Question: which of 11 films with (010) faces that contain oxygen has an ionisation energy of 5.202 eV, within 0.100 eV? The ionisation energy is calculated for one candidate at a time with r2SCAN in the unnamed code. Geometries come from an earlier relaxation with PBEsol. Band gap of each candidate, from earlier calculations:

```
candidate	crystal structure	film	band gap (eV)
SrTaNO2(010)	Pmc2_1	17.2 Å	1.97
NbAlO4(010)	Pnc2	11.5 Å	3.43
AlIn2Cu3O6(010)	C2/m	4.7 Å	0.43
Ta2O5(010)	Pmmn	6.5 Å	2.43
MgZn3O4(010)	Cm	6.5 Å	2.28
TiSiN2O(010)	Cc	8.7 Å	2.10
TiVO4(010)	Pc	9.1 Å	0.29
ZrTiPb2O6(010)	Amm2	4.0 Å	1.74
In4Te3O3(010)	Cm	8.3 Å	1.17
Ba2LaTaO6(010)	C2/m	6.0 Å	2.73
HfTiO4(010)	Pc	14.8 Å	3.37
```

Guide for the search: in films with (010) faces that contain oxygen, earlier results pair a larger band gap mostly with a higher ionisation energy. Starting with Ta2O5(010), the ionisation energy comes out as 5.887 eV. The result is too high. The next candidate is ZrTiPb2O6(010), with a smaller band gap of 1.74 eV. It gives 5.188 eV. That matches the target within tolerance. The search ends with this crystal.